Tuning the band gap of GeO2 (rutile) through the biaxial strain in the (001) plane

The band gap of GeO2 (rutile) depends on the biaxial strain in the (001) plane. We look for the biaxial strain in the (001) plane that gives 3.371 eV, within 0.020 eV. For this we run G0W0@PBE calculations in VASP. These calculations start from structures relaxed with PBE. Only a fixed set of settings is available. These are -3, -2, -1 and 0 %.

At 0 %, the first run gives 3.107 eV. The first run used the setting at one end of the range, and its result was too low. Only settings on one side of it are left. The next run uses −1 %. It gives 3.225 eV. The last two runs give a linear estimate of about −2.2 %. The nearest available setting is −2 %. There we get 3.363 eV. The result agrees with 3.371 eV within the tolerance. The search ends after three runs.

The table below lists all runs described above, in the order in which they were made.

\begin{tabular}{lr}
\hline
strain (\%) & band gap (eV) \\
\hline
0 & 3.107 \\
-1 & 3.225 \\
-2 & 3.363 \\
\hline
\end{tabular}